Using PBE in Quantum ESPRESSO, we search for the biaxial strain in its plane that brings the film height of MoO3 (single layer) to 6.305 Å, accepting any result within 0.008 Å. The calculations can be done at 0, +0.5, +1 and +2 % and at no other settings.

The search begins at 0 %, with a result of 6.387 Å. The first run already used the setting at the end of the range, and its value came out too high. Only settings on one side remain, so the next run used +1 %, which gave 6.306 Å. That result falls inside the tolerance, and the search ends after two runs.